**Which biaxial strain in the (010) plane gives PbZrO3 (Amm2) the wanted strain normal to the plane**

Using VASP with PBEsol, runs for PbZrO3 (Amm2) at different values of biaxial strain in the (010) plane are made until the strain normal to the plane comes within 0.1 % of 0.4 %. We can run at -1, -0.5, +0.5 and +1 %, with nothing in between.

The search starts at -1 %, which gives 0.8 %.

Result too high at this point. It is known that a crystal that is stretched in a plane usually gets thinner across it. Following that, -0.5 % was tried and gave 0.4 %. That is within tolerance, so the search stops here.